## Finding a crystal with a given formation energy among crystals of space group F-43m

We are looking for a formation energy of -0.5097 eV/atom, within 0.1000 eV/atom, among 12 crystals of space group F-43m. The formation energy is calculated for one crystal at a time, with PBEsol in GPAW 26.7.0.

We start from the mean nearest-neighbour distance of the candidates, which earlier calculations provide:

```
candidate,mean nearest-neighbour distance (Å)
CsNaGeH6,1.92
BaSrZrHfO6,2.24
BaZrNbSnO6,2.19
KBaHfNbO6,2.18
KGaIn2,3.20
CrCdFeCo,2.61
BeFeNiSi,2.32
YTaMo4,2.81
BaMgHfTiO6,2.14
AlCo4Mo,2.43
WSiO4,1.67
BaNaHfNbO6,2.17
```

To choose the next candidate, we use a trend from earlier results for crystals of space group F-43m: where the mean nearest-neighbour distance is larger, the formation energy is mostly higher too.

The first candidate is YTaMo4. Its formation energy comes out as 0.0868 eV/atom. Too high a result points to a smaller mean nearest-neighbour distance, and CrCdFeCo, at 2.61 Å, is calculated next, yielding 0.5091 eV/atom. Contrary to what we expected, CrCdFeCo is further from the target. Clearly, more than the mean nearest-neighbour distance matters. Since the result exceeds the target, the next candidate has a smaller mean nearest-neighbour distance. This is BeFeNiSi (2.32 Å), which gives -0.5383 eV/atom. This crystal fits the target, and the search is done.